The question is which of 13 crystals that contain tin has a minimum direct gap of 3.482 eV, within 0.100 eV. I calculated the minimum direct gap for one candidate at a time, with r2SCAN in VASP. Each candidate's volume per atom is known from earlier calculations, as follows:

```
candidate	structure	volume per atom (Å³)
Sr2SnS4	Ama2	27.341
HfZn2SnO6	R3	11.400
Ge3SnTe4	Cm	29.232
Si3Ge2Sn	P3m1	23.208
SnPb2Se3	I4/mmm	28.791
MgAg2SnSe4	I-42m	27.367
Si2GeSnO8	Imm2	9.273
BeAg2SnSe4	I-4	24.507
SnSiO4	Fmmm	22.812
SiGeSn2Se4S4	C2	27.951
Na4SnO3	Cc	16.478
Zn2SnTe2Se	Cm	30.110
SnO2	Pbca	12.691
```

The choice was guided by earlier results for crystals that contain tin. In those, a larger volume per atom mostly came with a smaller minimum direct gap. Sr2SnS4 came first. Its minimum direct gap is 3.086 eV. This falls short. BeAg2SnSe4 has a smaller volume per atom, 24.507 Å³, so I tried it next. It gives 0.850 eV. BeAg2SnSe4 took the result further from the target. That shows the volume per atom is only a rough guide. A smaller volume per atom should raise the result, so HfZn2SnO6 (11.400 Å³) follows and gives 3.377 eV. A straight line through the last two results puts the target at a volume per atom of about 10.855 Å³. Si2GeSnO8 comes nearest among those left, at 9.273 Å³. It gives 3.482 eV. With 3.482 eV, Si2GeSnO8 is within the tolerance. The search ended after four runs.